# CdH2O2 (P-3m1): setting the band gap by strain along [11-20] under uniaxial stress

For CdH2O2 (P-3m1), the band gap depends on strain along [11-20] under uniaxial stress. Which value gives 3.18 eV, within 0.01 eV? HSE06@PBE calculations in GPAW 26.7.0 decide. Before these calculations, the crystal structures had been relaxed with another method, r2SCAN+rVV10. Only a limited set of settings is available. It consists of 0, +1.5, +3 and +4.5 %.

At 0 %, the first run gives 3.30 eV. At the end of the range, the first run gave a value that is too high. That leaves settings on one side only. Next is +1.5 %, which gives 3.26 eV. By a straight line through the last two points, the target lies at about +4.5 %. The run at +4.5 %, the nearest setting, gives 3.18 eV. It meets the tolerance. In total the search took three runs.